Which share of In replaced by Ga brings the lattice parameter a of InSe (I4/mcm) to 7.572 Å, within 0.004 Å, was established by successive PBEsol calculations with GPAW. Only the settings 0, 25, 50, 87.5 and 100 % can be examined, as the runs are restricted to these values.

The value obtained at 25 %, the starting point, is 7.761 Å.

The value is too high, but the direction of the required change is not yet known. A calculation at 0 % gives 7.906 Å.

A linear estimate based on the two most recent runs places the target near 58 %, so the next calculation is made at 50 %, the closest available setting. It yields 7.754 Å.

A further step in the same direction, to 100 %, yields 7.561 Å.

The target lies between the results at 50 % and 100 %, so the next calculation is made at 87.5 %, between them. It gives 7.571 Å.

That result falls within the tolerance, which brought the search to an end.